A crystal with a chosen Young's modulus among crystals with the fcc structure

Which of 11 crystals with the fcc structure has a Young's modulus of 74.9 GPa, within 9.0 GPa? Each candidate is calculated in turn. The calculations use PET-OMat-S in UPET.

Earlier calculations supply the mean nearest-neighbour distance. The table gives it for every candidate.

```
candidate  mean nearest-neighbour distance (Å)
Ag                                      2.9341
Ge                                      3.0118
Re                                      2.7748
Al                                      2.8533
La                                      3.7283
Rb                                      5.0560
Ca                                      3.9033
Co                                      2.4863
Li                                      3.0512
Sr                                      4.2651
Mg                                      3.1852
```

Earlier results cover crystals with the fcc structure. In them, a lower Young's modulus usually accompanies a larger mean nearest-neighbour distance. That trend guides which candidate comes next.

The opening candidate is Mg, with a result of 31.6 GPa.

That is too low. The next candidate has a smaller mean nearest-neighbour distance. It is Ag, with a mean nearest-neighbour distance of 2.9341 Å. It gives 60.5 GPa.

The last two results define a straight line. It reaches the target at a mean nearest-neighbour distance of roughly 2.8090 Å. Re, at 2.7748 Å, is the nearest remaining crystal. It yields 411.1 GPa.

A straight line through the last two results puts the target at a mean nearest-neighbour distance of about 2.9276 Å. Of the remaining candidates, Al comes nearest, at 2.8533 Å. It gives 72.2 GPa.

It matches the target of 74.9 GPa. The search stops after four runs.